Calculations with r2SCAN+D4 in the unnamed plane-wave code are used to find at which pressure the mean nearest-neighbour distance of AlGa2AsN4 (P-4m2) comes to 1.9150 Å, within 0.0020 Å. Runs could be performed at 0, 3, 6, 9 and 12 GPa and at no other settings.

Starting at 3 GPa, the value obtained is 1.9418 Å. Here the value was too high, and pressure usually brings the atoms closer together. The next setting chosen on that basis was 9 GPa, giving 1.9225 Å. Drawing a straight line through the last two results puts the target near 11.3 GPa, so the next run is at 12 GPa, the closest setting available. It gives 1.9136 Å. That result is within the tolerance, and no further runs were needed.